Target: a mean nearest-neighbour distance of 2.3040 Å for LiFeP (P4/nmm), within 0.0020 Å. Setting: thickness of a film with (100) faces. Method: PET-OMat-S in UPET 0.3.1. Runs can be done only at 3.7, 5.5, 7.4 and 9.2 Å, and at no other settings.

The search opens with a run at 5.5 Å. The result is 2.2978 Å. This is too low, and the right direction is not yet known. At 3.7 Å, the second run gives 2.2795 Å. That moved away from the target. Turning to the other side, the run at 9.2 Å gives 2.3116 Å. The results at 5.5 Å and 9.2 Å bracket the target. A run at 7.4 Å, between them, gives 2.3047 Å. Close enough to 2.3040 Å, so no further runs are needed.